At which pressure does the density of states near the Fermi level of CeCu2Si2 (I4/mmm) reach 1.164 states/eV per atom, within 0.020 states/eV per atom? PBEsol calculations in VASP answer this. Calculations are available only at the following settings: 0, 4, 8 and 12 GPa.

The first run, at 0 GPa, gives 1.309 states/eV per atom.

A value that is too high at an extreme setting leaves one direction open. The search moves to 8 GPa, which gives 1.037 states/eV per atom.

A linear estimate from the last two runs points to about 4.3 GPa. The closest setting available is 4 GPa, which gives 1.156 states/eV per atom.

The value falls inside the tolerance around the target, 1.164 states/eV per atom, and the search ends.